The task is set for Al2Ru (I4/mmm). At which pressure does its lattice parameter c come to 8.19 Å, within 0.01 Å? Calculations with TPSS in VASP are used to answer this. No settings other than 0, 5, 10, 15 and 20 GPa can be used for the runs.

First, 0 GPa is tried. It gives 8.46 Å. The present value is too high. The side to search is set by a known relation: pressure usually shortens the lattice parameters. Accordingly 5 GPa is used. It yields 8.38 Å.

The target is placed at about 16.9 GPa by a straight line through the last two runs. The run at 15 GPa, the nearest setting, gives 8.25 Å. By a linear estimate, about 19.6 GPa is needed. This is rounded to 20 GPa. There, 8.20 Å is obtained. The target of 8.19 Å is therefore reached within the tolerance. The search stops here.